Target density for PdPtSi2 (Pmn2_1) and the pressure that yields it

Target: a density of 9.942 g/cm³ for PdPtSi2 (Pmn2_1), within 0.030 g/cm³. The pressure is varied. Runs use PBE in VASP. Runs are available only at 0, 3, 6 and 12 GPa.

The first run is at 0 GPa. It gives 9.761 g/cm³. So far the value is too low. The search moves to 6 GPa because pressure raises the density. Result: 10.096 g/cm³. A straight line through the two latest runs meets the target at about 3.2 GPa. At 3 GPa, the nearest setting, the run gives 9.935 g/cm³. This is within the tolerance. The search ends.